This entry seeks the biaxial strain in the (10-10) plane at which NbN (WC type) has a density of 8.62 g/cm³. A deviation of 0.02 g/cm³ is accepted. The runs use LDA in Quantum ESPRESSO. Runs are available only at the following settings: -3.6, -2.4, -1.2 and 0 %.

Run one is at 0 %. It gives 8.48 g/cm³.

The value so far is too low. It is known that stretching a crystal usually lowers its density. The next setting is chosen on the side this points to. That setting is -2.4 %. It gives 8.76 g/cm³.

Drawing a straight line through the last two results gives about -1.2 %. The closest setting available is -1.2 %. It yields 8.62 g/cm³.

This lies within the tolerance, and the search ends.